Among 13 crystals that contain boron, we look for a formation energy of −0.87 eV/atom, allowing a tolerance of 0.04 eV/atom. The formation energy is computed with PBE+D3(BJ) in GPAW, one candidate at a time.

The mean atomic mass of each candidate is already known and is listed below.

| candidate | structure | mean atomic mass (u) |
|---|---|---|
| InB5PN5 | Cm | 22 |
| Al3B3Sb2PN3 | P-62m | 36 |
| AlB3As4 | P-6m2 | 45 |
| B2AsN | Cmm2 | 28 |
| BSbN2 | R3 | 40 |
| B2SbAs3 | P-3m1 | 61 |
| GaInBAs3 | P6_3mc | 70 |
| AlB2Sb2As | P3m1 | 61 |
| AlB5P3N3 | Amm2 | 18 |
| B7SbN8 | Cm | 19 |
| BSbP2 | P3m1 | 49 |
| NaBF4 | Cmcm | 18 |
| B3SbN4 | Pmm2 | 26 |

In crystals that contain boron, as earlier results show, those with a higher mean atomic mass mostly also have a higher formation energy. The search is directed accordingly.

The search begins with InB5PN5. Its formation energy is −0.80 eV/atom.

With the result above the target, we continue with B7SbN8, whose mean atomic mass is lower at 19 u. It gives −0.88 eV/atom.

This crystal matches the target of −0.87 eV/atom within the tolerance and is the one that was looked for.